# Which strain along [1-100] under uniaxial stress gives NiO2 (CdI2 type) the wanted volume per atom

I want to know at which strain along [1-100] under uniaxial stress the volume per atom of NiO2 (CdI2 type) reaches 10.142 Å³, within 0.007 Å³. I answer this with HSE06+D3 calculations in VASP 6.6.1. The available runs cover -1.6, -0.8, 0, +0.8 and +1.6 % and nothing in between.

My first calculation is at −0.8 %. It gives 10.053 Å³. At this point the value was too low, and it is known that stretching a crystal usually gives it more volume. Following that, I tried 0 %, which gave 10.085 Å³. A linear estimate gives about +1.42 %. The nearest available setting is +1.6 %, and there the value is 10.167 Å³. Drawing a straight line through the last two results puts the target at about +1.11 %. At +0.8 %, the nearest setting I can use, the result is 10.142 Å³. This result meets the target within the tolerance, and four runs were enough.